Using SCC-DFTB in DFTB+ 25.1, we seek the pressure for which the minimum direct gap of Si (diamond) comes to 1.446 eV, allowing a tolerance of 0.030 eV. Runs were possible at 0, 1.5, 3, 4.5 and 6 GPa and at no other settings, which limits the question to these points.

The search opens with a run at 0 GPa, which gives 1.267 eV. With the first run at a limit of the range and its value too low, the search could move in one direction only. It turned next to 1.5 GPa, and the result was 1.429 eV. The value is therefore acceptable, and the search concludes after two runs in total.